**A search of films that contain scandium for a given band gap**

Goal: a band gap of 2.45 eV, within 0.10 eV, among 11 films that contain scandium. Candidates are run singly with PBE in Quantum ESPRESSO 7.5.

The candidates and their mean nearest-neighbour distances, from earlier calculations:

```
candidate        crystal structure                     film  mean nearest-neighbour distance (Å)
ScAl3N4(010)                    Cm                    8.1 Å                                1.880
ScAlO3(001)                   C2/m                   11.5 Å                                1.826
ScInO3(100)                   C2/m                    5.8 Å                                2.079
YScO3(100)                    Pnma                   11.5 Å                                2.092
Sc2InN3(001)                  Immm                    9.7 Å                                2.151
Sc5PN4(001)                   I4/m                    9.5 Å                                2.212
Li2Sc3Au4(001)                   –  13 Å, Li at the surface                                2.918
Sc2Si2O7(110)                 C2/m                   10.3 Å                                1.719
ScAlAs2(11-20)                R-3m                    5.7 Å                                2.612
ScAlInN3(11-20)               P3m1                    6.3 Å                                2.013
ScInN2(10-10)                 R-3m                    4.7 Å                                2.087
```

Earlier results for films that contain scandium mostly pair a larger mean nearest-neighbour distance with a smaller band gap. The next candidate is chosen on that basis. The search starts with ScAlInN3(11-20): band gap is 0.18 eV. Sc2Si2O7(110) follows, chosen for its smaller mean nearest-neighbour distance of 1.719 Å. Result: 4.09 eV. A straight line through the last two results puts the target at a mean nearest-neighbour distance of about 1.842 Å. Closest among those left is ScAlO3(001) (1.826 Å), which gives 3.37 eV. From a straight line through the last two points, the target lies at a mean nearest-neighbour distance of roughly 1.963 Å. ScAl3N4(010), with 1.880 Å, comes closest and gives 2.42 eV. This is close enough to 2.45 eV. The crystal sought has been found after four runs.